## Locating the strain along [0001] under uniaxial stress at which Al3InN4 (P3m1) reaches a target minimum direct gap

The question is which strain along [0001] under uniaxial stress brings the minimum direct gap of Al3InN4 (P3m1) to 1.476 eV, within 0.010 eV. Calculations with PBEsol in VASP answer it. The available settings are limited to -3.6, -2.4, -1.2 and 0 %.

First run, at -2.4 %: 1.573 eV. The value is too high, and one run does not show the direction. A second run at -3.6 % gives 1.656 eV. A straight line through the last two runs reaches the target at about -1.0 %. The nearest available setting, -1.2 %, gives 1.481 eV. The target is 1.476 eV, and this result is within tolerance. The search ends after three runs.